Among 12 films with (110) faces, a crystal with an ionisation energy of 4.86 eV, within 0.10 eV, is sought. Candidates are calculated one after the other with PBE+D3(BJ) in CP2K. For each candidate, the band gap has been determined in earlier calculations. These values are collected in the table below.

```
candidate      crystal structure                     film  band gap (eV)
RbKIBr(110)               P4/mmm                    7.1 Å           4.14
InP(110)             zinc blende                   12.6 Å           1.05
CaHF(110)           half-Heusler                   11.5 Å           4.35
GaP(110)                       –   10 Å, P at the surface           0.99
Ga5As2P3(110)                  –  10 Å, As at the surface           0.80
In2Si2O7(110)               C2/m                   10.3 Å           2.07
AlAs(110)            zinc blende                    8.1 Å           1.16
Hg2TeSe(110)              Pmc2_1                    3.9 Å           0.98
ZnCdTeSe(110)                  –   9 Å, Se at the surface           1.27
CuI(110)             zinc blende                    6.3 Å           0.87
SiO2(110)                 rutile                   14.8 Å           3.75
ZnCdTeS(110)                   –    9 Å, S at the surface           1.07
```

In choosing candidates, use is made of earlier results for films with (110) faces, in which a higher ionisation energy was mostly found where the band gap was larger.

A first calculation was made for SiO2(110), giving 8.02 eV.

Since the result was too high, Ga5As2P3(110) was chosen next for its smaller band gap of 0.80 eV. A value of 4.79 eV was obtained.

This crystal is therefore taken to be the one sought, and the search is concluded after two runs.